A target ionisation energy among films with (110) faces

This search goes through 13 films with (110) faces one at a time, calculating the ionisation energy with PBEsol in Quantum ESPRESSO 7.5, until one reaches 3.938 eV within 0.200 eV.

The band gap of each candidate is already known from earlier calculations:

<table>
<tr><th>candidate</th><th>crystal structure</th><th>film</th><th>band gap (eV)</th></tr>
<tr><td>In3As2P(110)</td><td>C222_1</td><td>11.4 Å</td><td>1.0</td></tr>
<tr><td>BeSe(110)</td><td>zinc blende</td><td>3.6 Å</td><td>3.3</td></tr>
<tr><td>BaS(110)</td><td>rock salt</td><td>9.1 Å</td><td>2.1</td></tr>
<tr><td>BeO(110)</td><td>P4_2/mnm</td><td>8.2 Å</td><td>5.4</td></tr>
<tr><td>AlAs(110)</td><td>–</td><td>14 Å, As at the surface</td><td>0.7</td></tr>
<tr><td>TaNO(110)</td><td>P2_1/c</td><td>10.5 Å</td><td>1.7</td></tr>
<tr><td>CaCl2(110)</td><td>fluorite</td><td>11.7 Å</td><td>4.4</td></tr>
<tr><td>CsKSiF6(110)</td><td>F-43m</td><td>12.1 Å</td><td>6.7</td></tr>
<tr><td>Na2Mg2SbAs(110)</td><td>Pmma</td><td>4.5 Å</td><td>1.0</td></tr>
<tr><td>AlSb(110)</td><td>zinc blende</td><td>8.7 Å</td><td>0.7</td></tr>
<tr><td>In2AsP(110)</td><td>I-42d</td><td>8.5 Å</td><td>1.0</td></tr>
<tr><td>Mg2Sn(110)</td><td>antifluorite</td><td>9.5 Å</td><td>0.3</td></tr>
<tr><td>SnSiO4(110)</td><td>C222_1</td><td>5.1 Å</td><td>2.7</td></tr>
</table>

Going by earlier results for films with (110) faces, candidates with a larger band gap should mostly have a higher ionisation energy, so the choice is made on that basis.

We began with AlAs(110), which gives 5.340 eV.

The result is above the target, so we moved to Mg2Sn(110), whose band gap is smaller at 0.3 eV. It gives 3.768 eV.

This crystal matches the target of 3.938 eV, and the search stops.